Which biaxial strain in the (100) plane gives Si3GeO8 (C2/m) a density of 4.613 g/cm³, to within 0.008 g/cm³? We find out by calculating with rigid-ion Morse in LAMMPS. Here the calculations cover -1.5, -0.75, 0, +0.75 and +1.5 % and no other settings.

We begin with 0 %, which gives 4.578 g/cm³. Right now we are too low. Here the physics helps: stretching a crystal usually lowers its density. That points us to −1.5 %, which gives 4.659 g/cm³. Fitting a straight line to the last two results, we land at roughly −0.65 %. The closest setting is −0.75 %, and there we get 4.618 g/cm³. This one lands close enough to 4.613 g/cm³, inside the tolerance, and the search ends.

This table collects the runs described above, in the order we did them.

| strain (%) | density (g/cm³) |
|---|---|
| 0 | 4.578 |
| −1.5 | 4.659 |
| −0.75 | 4.618 |